### On the choice of biaxial strain in the (110) plane that gives GeSn (zinc blende) a desired density

We ask what biaxial strain in the (110) plane brings the density of GeSn (zinc blende) to 5.681 g/cm³, allowing a deviation of 0.010 g/cm³. The answer is sought through calculations with mBEEF in VASP 6.6.1. The search is confined to the settings -2.25, -1.5, -0.75 and 0 %, since these are the only ones at which a run can be made.

Starting at 0 %, one obtains 5.511 g/cm³. It is known that stretching a crystal usually lowers its density. With the current value too low, this fixes the side on which the search must continue, and the run with -1.5 % returned 5.649 g/cm³.

Moving on in the same direction, as the last step did not go far enough, we reach -2.25 %, where the calculation gives 5.716 g/cm³. With -2.25 % and -1.5 % adjacent among the available settings and their results lying on opposite sides of 5.681 g/cm³, no setting remains that could satisfy the tolerance. The nearest result, 5.649 g/cm³, comes from -1.5 %. A linear estimate between the two suggests that the target would be met at about -1.86 %.

For reference, the table below lists every run discussed so far, arranged in the sequence in which each was made.

```
strain (%)	density (g/cm³)
0	5.511
-1.5	5.649
-2.25	5.716
```